## Selecting among crystals that contain cadmium by band gap

Among 11 crystals that contain cadmium, we seek one with a band gap of 3.9 eV, allowing a deviation of 0.2 eV. Each candidate is calculated separately with PBE+D3(BJ), using GPAW. Earlier calculations supply the formation energy of the candidates, and the table below gathers these values.

| candidate | structure | formation energy (eV/atom) |
|---|---|---|
| CdCu2SnO4 | P-3m1 | -0.71 |
| CdSCl | P2_1/m | -0.77 |
| MgCdBr2Cl2 | Cm | -1.50 |
| CaMgCd2Cl8 | P2_1/m | -1.73 |
| ZnCdAsI | R3m | -0.25 |
| Ca2CdSnCl8 | P4mm | -1.67 |
| CdB2I8 | P-3m1 | -0.28 |
| ZnCd2SeS2 | P3m1 | -0.66 |
| CaCdCl4 | C2/m | -1.87 |
| ZnCdP2S6 | C2 | -0.51 |
| Cd3Bi2S2Cl8 | C2/m | -0.99 |

Among crystals that contain cadmium, earlier results indicate that a higher formation energy mostly goes with a smaller band gap, so the search was steered by the formation energy of each candidate. The first candidate is MgCdBr2Cl2, which gives 3.4 eV. Since the value lies below the target, the search moves to a lower formation energy and takes Ca2CdSnCl8 (-1.67 eV/atom), which yields 1.9 eV. Contrary to the rule of thumb, Ca2CdSnCl8 took the value further from the target. The formation energy evidently does not decide the outcome by itself, and the search goes on. Being below the target, this calls for a lower formation energy. The next candidate is therefore CaCdCl4, whose formation energy of -1.87 eV/atom leads to 3.8 eV. This crystal is the one that was looked for, and the search stopped here.